Selection of crystals that contain selenium with a given density

This section looks for a density of 8.031 g/cm³, to within 0.100 g/cm³, among 10 crystals that contain selenium. The density of each candidate is computed separately with r2SCAN in VASP 6.6.1. Each candidate's mean atomic mass is known beforehand and is given here.

| candidate | mean atomic mass (u) |
|---|---|
| MgAlGaSe4 (R3m) | 62.41 |
| Al4SeC2S (I-4) | 30.37 |
| Pb5Te3Se2 (R-3m) | 157.67 |
| Zr4SeC2S (P-6m2) | 62.49 |
| ZnAl2Se4 (I-4) | 62.18 |
| LaTiSeO2 (P4/mmm) | 59.55 |
| KAuSe (Cmcm) | 105.01 |
| Cd2Sn2TeSe3 (P4/mmm) | 103.34 |
| CdPb3Te2SeS (P1) | 137.53 |
| TlNi2Se2 (I4/mmm) | 95.94 |

The choice is guided by earlier results for crystals that contain selenium, in which a higher mean atomic mass mostly coincides with a higher density.

We start with TlNi2Se2, which gives 7.917 g/cm³. Being below the target, this calls for a higher mean atomic mass. Cd2Sn2TeSe3, at 103.34 u, gives 6.513 g/cm³. Contrary to the rule of thumb, Cd2Sn2TeSe3 lies further from the target. The mean atomic mass alone does not decide the result, and the search goes on. Being below the target, this calls for a higher mean atomic mass. CdPb3Te2SeS, at 137.53 u, gives 7.700 g/cm³. A linear estimate from the last two results places the target near a mean atomic mass of 147.06 u. The closest remaining candidate is Pb5Te3Se2, at 157.67 u, with 8.029 g/cm³. The crystal matches the target value 8.031 g/cm³ within the tolerance, which ends the search.